This entry identifies which of 11 crystals that contain tellurium has a Debye temperature of 270.99 K, within 4.00 K. It calculates the Debye temperature for one candidate at a time with MACE-MPA-0 in MACE.

Below, the table shows the mean atomic mass of each candidate, available beforehand.

| candidate | mean atomic mass (u) |
|---|---|
| MgPbTeSe (R3m) | 110 |
| SrMgTe2 (P4/mmm) | 92 |
| Mg2Zn2CdTe5 (Imm2) | 93 |
| KHgTe (C2/m) | 122 |
| Zn5CdTeS5 (P3m1) | 61 |
| La2TeSO2 (Aem2) | 78 |
| Mg6TeSe5 (P31m) | 56 |
| Zn2TeSe (P2) | 84 |
| Zn6Te5S (P31m) | 89 |
| Zn2Cd2HgTe5 (Cm) | 119 |
| CdSnTeSe (R3m) | 109 |

In earlier results for crystals that contain tellurium, the Debye temperature is mostly lower when the mean atomic mass is higher. The candidates are chosen with this in mind.

1. The first candidate is Zn2Cd2HgTe5. Its Debye temperature is 165.66 K.
2. The value is too low, so La2TeSO2, with a lower mean atomic mass of 78 u, comes next and gives 270.05 K.

After two runs, La2TeSO2 reaches the target with a value of 270.05 K.